The task is to find a crystal with a band gap of 1.599 eV, within 0.100 eV, among 11 films that contain aluminium. Calculations run one by one with LDA in VASP. The mean nearest-neighbour distance of each candidate is known from earlier calculations. The table below lists them.

| candidate | crystal structure | film | mean nearest-neighbour distance (Å) |
|---|---|---|---|
| AlP(10-10) | wurtzite | 13.3 Å | 2.3214 |
| AlIn2Sb2As(010) | Imm2 | 19.8 Å | 2.6016 |
| YAlO3(11-20) | P3m1 | 5.0 Å | 1.8305 |
| InAlN2(11-20) | P3m1 | 6.6 Å | 1.8900 |
| AlGaPN(11-20) | P3m1 | 6.9 Å | 1.9994 |
| AlGa3O6(100) | – | 12 Å, Al at the surface | 1.8408 |
| NbAlRu2(110) | Heusler | 4.3 Å | 2.5047 |
| MnAl2Ni(110) | P4/mmm | 5.9 Å | 2.4226 |
| AlN(10-10) | wurtzite | 21.4 Å | 1.8549 |
| Ta2NbAl9(100) | C2/m | 4.2 Å | 2.6665 |
| NbAlN2(11-20) | P-3m1 | 5.8 Å | 1.9533 |

For films that contain aluminium, earlier results link mean nearest-neighbour distance and band gap. A larger mean nearest-neighbour distance mostly means a smaller band gap. The next candidate is chosen on that basis.

The search starts with NbAlRu2(110), which gives 0.000 eV. The value is too low, so the search moves to a smaller mean nearest-neighbour distance. AlGaPN(11-20) has 1.9994 Å, and its result is 1.555 eV. The target was 1.599 eV. This crystal meets it. No further candidates are needed.